The aim is to identify, from 10 crystals of space group C2/m, a crystal whose formation energy equals -0.2850 eV/atom with a tolerance of 0.0500 eV/atom. Candidates are calculated one after another with PBE in VASP.

Known values of the mean atomic mass for all candidates are summarised as follows.

| candidate | mean atomic mass (u) |
|---|---|
| Ge3Sn2Se5 | 85.0 |
| Zn2GaCo2Pd5 | 85.0 |
| ZrTa2C3 | 81.5 |
| Co2NiSn2S2 | 68.3 |
| TaNb2C3 | 67.1 |
| NbW7 | 172.5 |
| Ni12Pd2Pt | 74.1 |
| Hf2VC3 | 74.0 |
| Li2CoRhO4 | 30.0 |
| Mg2ZnCd3O6 | 45.6 |

The choice of candidates is guided by the observation, from earlier results for crystals of space group C2/m, that a higher mean atomic mass tends to coincide with a higher formation energy.

Li2CoRhO4 is calculated first and gives -1.3738 eV/atom. Since the result lies below the target, the next candidate should have a higher mean atomic mass. The choice is Ge3Sn2Se5 (85.0 u), giving -0.2900 eV/atom. This crystal thus satisfies the target, and the search ends after two runs in total.